**Search over pressure for a chosen maximum atomic spin moment of BaHfTi2O6 (R32)**

This section searches for the pressure at which BaHfTi2O6 (R32) has a maximum atomic spin moment of 0.377 μB, within 0.007 μB. The runs use PBEsol in GPAW. The data set covers 0, 3, 6 and 9 GPa and no intermediate settings.

A first calculation at 0 GPa yields 0.510 μB. A first run at the edge of the range gave a value that was too high. Because settings remain on one side only, 3 GPa is tried next. It gives 0.469 μB. Drawing a straight line through the last two results puts the target near 9.7 GPa. The closest setting on offer, 9 GPa, gives 0.379 μB. With the target of 0.377 μB met within the tolerance, the search ends.